## Matching a target maximum atomic spin moment within a set of crystals that contain tantalum

Which of 11 crystals that contain tantalum has a maximum atomic spin moment of 1.84 μB, within 0.09 μB? We calculate the maximum atomic spin moment one candidate at a time with PBE in FLEUR MaX-R8.1. All calculations start from structures relaxed earlier with PBEsol. Here is the density of states near the Fermi level of each candidate, as found in earlier calculations.

```
candidate	structure	DOS within 0.2 eV of the Fermi level (states/eV per atom)
TaAl2Co	I4/mmm	0.985
TaCrC2	P4/mmm	0.567
TaMnGa2	Cmmm	0.559
TaMnB4	R3m	0.401
Ba2TaVO6	P4/mmm	0.269
TaCrN2	I4mm	0.514
TaCo2	cubic Laves	1.422
TaVS2	R-3m	1.024
Ba2TaFeO6	P4/mmm	0.245
TiTa2VGe4	P2/m	0.694
TaNb2VN4	P4/mmm	0.539
```

Earlier results for crystals that contain tantalum show that those with a higher density of states near the Fermi level mostly have a smaller maximum atomic spin moment. We use this to guide the choice.

First up is TaVS2. Its maximum atomic spin moment is 0.45 μB. The value falls short, so we look for a lower density of states near the Fermi level. TaCrN2 has 0.514 states/eV per atom and gives 1.85 μB. That meets the target of 1.84 μB, and this crystal is the one we were after.